In this exercise, the net spin moment per atom of 8 films that contain titanium is calculated one candidate at a time, using LDA in FLEUR MaX-R8.1, until one comes within 0.03 μB of 0.24 μB. The crystal structures had been relaxed with PBEsol before these calculations were carried out. For each candidate the density of states near the Fermi level is known from earlier work, and the values are shown below.

| candidate | crystal structure | film | DOS within 0.2 eV of the Fermi level (states/eV per atom) |
|---|---|---|---|
| TiCo3(111) | – | 8 Å, Co at the surface | 1.43 |
| TiMnCo2(110) | – | 8 Å, Mn at the surface | 0.76 |
| Zr3Ti(10-10) | – | 11 Å, Ti at the surface | 1.74 |
| Ti2Co3Pt3(111) | – | 8 Å, Pt at the surface | 1.17 |
| Ti7Te2S5(11-20) | – | 11 Å, Te at the surface | 0.81 |
| TiFeRu2(110) | – | 9 Å, Fe at the surface | 0.88 |
| HfTi6Al(0001) | – | 9 Å, Al at the surface | 1.63 |
| Ti2ZnAg(110) | P4/mmm | 8.0 Å | 1.46 |

To guide the choice, we rely on earlier results for films that contain titanium: where the density of states near the Fermi level is higher, the net spin moment per atom is mostly smaller.

Our first candidate, TiCo3(111), gives 0.58 μB. To bring the value down, we pick a crystal with a higher density of states near the Fermi level: Zr3Ti(10-10), at 1.74 states/eV per atom. This gives 0.00 μB. A straight line through the last two results puts the target at a density of states near the Fermi level of about 1.61 states/eV per atom. Of the remaining candidates, HfTi6Al(0001) comes nearest (1.63 states/eV per atom), and it gives 0.06 μB. This is too low, so the next candidate should have a lower density of states near the Fermi level: Ti2ZnAg(110), with 1.46 states/eV per atom. It gives 0.23 μB. As this falls within the tolerance, the search ends with this crystal, after four runs in total.